The elastic constant C44 of 12 crystals that contain boron is not yet known. One with 84.9 GPa, within 7.0 GPa, is wanted. They are calculated one at a time with PET-MAD-S 1.6 in UPET.

The candidates and their volumes per atom from earlier calculations are listed in the table.

| candidate | volume per atom (Å³) |
|---|---|
| BP (zinc blende) | 11.70 |
| AlB6P7 (R3m) | 12.69 |
| SnPbB12 (P4/mmm) | 10.36 |
| Na2TlBC2 (P-6m2) | 15.13 |
| ZrHfB2 (P4/mmm) | 14.43 |
| ScBSe3 (I-4m2) | 20.65 |
| AlB4As2P3 (R3m) | 14.00 |
| YB2 (P6/mmm) | 12.24 |
| B5SbAsP3 (R3m) | 13.29 |
| NbVBC (P3m1) | 10.52 |
| B4SbAs3 (P-43m) | 14.79 |
| TiWBC (R3m) | 10.67 |

The candidates are crystals that contain boron. In earlier results for such crystals, a larger volume per atom mostly went with a lower elastic constant C44. This rule guides the search. The search starts with AlB6P7. The result is 102.5 GPa. The result lies above the target. Next is B5SbAsP3, with a larger volume per atom of 13.29 Å³. It gives 115.0 GPa. The result for B5SbAsP3 moved away from the target, against the rule of thumb. So the volume per atom is not all that counts. The search goes on. We need a larger volume per atom and take ZrHfB2, with 14.43 Å³. It returns 81.1 GPa. This crystal matches the target. The search ends after three runs.